Calculations with SevenNet-0 in SevenNet are used to find the biaxial strain in the (010) plane at which the strain normal to the plane of WMo7N8 (Cm) comes to 1.797 %, within 0.300 %. Only the settings -3, -1.5, +1.5 and +3 % are available for runs.

The search starts at +1.5 %, with a result of -1.291 %. It is known that a crystal that is stretched in a plane usually gets thinner across it. As the value obtained so far is too low, the search moves to -1.5 %, and the result there is 1.987 %. The target, 1.797 %, is reached within the tolerance, so the search ends.